### A search of crystals that contain barium for a specified effective hole mass

Using rev-vdW-DF2 in CP2K, we compute the effective hole mass of 10 crystals that contain barium one by one until a candidate reaches 0.9 mₑ within 0.1 mₑ.

Earlier calculations provide the band gap of each candidate, listed in the following table.

| candidate | band gap (eV) |
|---|---|
| Ba3Te2Se (P-6m2) | 1.734 |
| K3BaSe2Br (P4/mmm) | 0.600 |
| BaSe3 (P4/mbm) | 0.789 |
| BaYSe2F (P4/mmm) | 1.464 |
| BaGeBr4 (P4/nmm) | 2.290 |
| BaGeCl4 (P4/nmm) | 2.963 |
| BaMg2Sb2 (P-3m1) | 0.978 |
| BaLiSb (P-6m2) | 0.608 |
| BaTiO3 (P4mm) | 1.720 |
| BaGeF4 (P4/nmm) | 4.009 |

In earlier results for crystals that contain barium, crystals with a larger band gap mostly show a larger effective hole mass. The search relies on this trend.

1. The search begins with BaGeF4, which yields 2.2 mₑ.
2. Since the result is too high, the next candidate has a smaller band gap. Ba3Te2Se (1.734 eV) gives 0.4 mₑ.
3. A straight line through the last two results puts the target at a band gap of about 2.366 eV. Of the remaining candidates, BaGeBr4 comes closest (2.290 eV) and gives 0.9 mₑ.

This crystal fulfils the criterion, which concludes the search.